### Adjustment of pressure to set the lattice parameter c of BaZr2PbO6 (Amm2)

For BaZr2PbO6 (Amm2), the pressure is adjusted until the calculated lattice parameter c lies within 0.01 Å of 5.83 Å. All runs use PBEsol in Quantum ESPRESSO. Runs can be performed at 0, 3, 6, 9 and 12 GPa, and at no other setting.

At 0 GPa the calculation yields 5.95 Å.

Present result: too high. Relevant relation: pressure usually shortens the lattice parameters. Next setting: 3 GPa. Result at 3 GPa: 5.91 Å.

Assuming a straight line through the last two results, the target lies near 9.0 GPa. The run is made at the closest available setting, 9 GPa, and gives 5.83 Å.

The result lies within the tolerance, so the search ends here.